### Finding a chosen change in volume per atom in one of the point defects in crystals that contain arsenic

Search over 13 point defects in crystals that contain arsenic. Target change in volume per atom: 1.34 % within 0.10 %. Each candidate is a separate PBEsol calculation in GPAW.

The distance to the site's neighbours of each candidate is known from earlier calculations. The table below lists them.

```
candidate  crystal structure                                                                defect  mean distance to neighbours (Å)
Ga3In2As5                R3m                                            Pb-doped, cell of 30 atoms                             2.71
Ga3SbAs2                Imm2                                                                 25% S                             2.47
Al4AsP3                   Pm                                                              4.17% Ge                             2.42
Y2AsBr3               P4/mmm                                            Sn-doped, cell of 24 atoms                             3.06
GaAl3As4               P-43m                                            Be-doped, cell of 32 atoms                             2.28
AlGa5As6                  Pm                                            Si-doped, cell of 24 atoms                             2.42
Nb6As5P                   C2                                            Ge-doped, cell of 36 atoms                             2.62
ZrTiAs2                P-6m2                                            Sn-doped, cell of 32 atoms                             2.86
Ca2AsCl                 P3m1  Ag-doped, +1.5% biaxial strain in the (0001) plane, cell of 36 atoms                             2.85
K4ZnAs2                 R-3m                                            Au-doped, cell of 28 atoms                             2.43
NaSrAs                 P-62m                                            Te-doped, cell of 27 atoms                             3.19
AlIn2As3                Imm2                                            Cd-doped, cell of 30 atoms                             2.60
GaB2As3                 P3m1                                            Cd-doped, cell of 48 atoms                             2.47
```

The search relies on earlier results for point defects in crystals that contain arsenic. In these, the change in volume per atom is mostly larger where the distance to the site's neighbours is larger.

The first candidate is Ge-doped Nb6As5P. Its change in volume per atom comes out as 0.02 %. That is too low. Next comes a crystal with a larger distance to the site's neighbours: Ag-doped Ca2AsCl, at 2.85 Å. It gives 0.83 %. A straight line through the last two results puts the target at a distance to the site's neighbours of about 2.99 Å. Sn-doped Y2AsBr3 comes nearest among those left, at 3.06 Å. It gives 2.35 %. The two latest results on a straight line point to a distance to the site's neighbours near 2.92 Å. Of the remaining crystals, Sn-doped ZrTiAs2 is closest, with 2.86 Å. It gives 1.31 %. This is the crystal that was looked for. The search ends here.